## Search among crystals of three elements for a target Debye temperature

We search 8 crystals of three elements for a Debye temperature of 326.51 K, within 10.00 K. Each candidate is calculated in turn with PET-OMat-S in UPET.

Earlier calculations provide the mean nearest-neighbour distance for all candidates. They are listed here.

```json
[
  {"candidate": "MnFeCo2 (P4/mmm)", "mean nearest-neighbour distance (Å)": 2.48},
  {"candidate": "CrFeB8 (C2/m)", "mean nearest-neighbour distance (Å)": 1.78},
  {"candidate": "TiNb2Al9 (C2/m)", "mean nearest-neighbour distance (Å)": 2.71},
  {"candidate": "Hf4VN5 (R-3m)", "mean nearest-neighbour distance (Å)": 2.22},
  {"candidate": "Hf8AlGe3 (P422)", "mean nearest-neighbour distance (Å)": 2.77},
  {"candidate": "Ge3SeS2 (P-3m1)", "mean nearest-neighbour distance (Å)": 2.74},
  {"candidate": "ZrHfN2 (I4_1/amd)", "mean nearest-neighbour distance (Å)": 2.25},
  {"candidate": "MnGaCo2 (Heusler)", "mean nearest-neighbour distance (Å)": 2.46}
]
```

Among crystals of three elements, earlier results link a larger mean nearest-neighbour distance to a lower Debye temperature in most cases. We use this to choose.

The first candidate is CrFeB8. Its Debye temperature comes out at 1178.61 K. The value is above the target, so we pick a larger mean nearest-neighbour distance. Hf8AlGe3 has 2.77 Å and gives 322.22 K. This is the crystal sought. The search ends after two runs.